Target: a band gap of 1.299 eV, within 0.100 eV, for one of 15 crystals that contain cadmium. Calculations are done one at a time with r2SCAN in VASP.

The table below gives the mean nearest-neighbour distance of the candidates as found in earlier calculations.

| candidate | mean nearest-neighbour distance (Å) |
|---|---|
| LiCdAuSn (F-43m) | 2.9223 |
| Be4CdSe2S3 (R3m) | 2.1858 |
| Ga4CdSb4Se (R3m) | 2.6161 |
| CdGeP2 (I-42d) | 2.3934 |
| CdPb2S3 (Immm) | 2.8058 |
| Cd4HgTe2Se3 (Cm) | 2.6980 |
| CdTe (rock salt) | 3.0424 |
| CdPdO2 (P4/mmm) | 2.1448 |
| CdCuSe2 (R3m) | 2.4555 |
| Cd2TeS (P-4m2) | 2.6466 |
| Zn5Cd3S8 (P3m1) | 2.3861 |
| Mg5Cd (P-62m) | 3.1025 |
| Zn3Cd2Se4S (R3m) | 2.4538 |
| Mg3Zn2CdTe6 (Cm) | 2.7250 |
| Be3CdO4 (I-42m) | 1.7402 |

For crystals that contain cadmium, earlier results link a larger mean nearest-neighbour distance with a smaller band gap in most cases. Candidates are picked with this in mind. For Cd4HgTe2Se3, taken first, the band gap is 0.552 eV. To bring the value up, Zn3Cd2Se4S is chosen (mean nearest-neighbour distance 2.4538 Å, smaller). Result: 1.319 eV. Match found. The search ends with this crystal.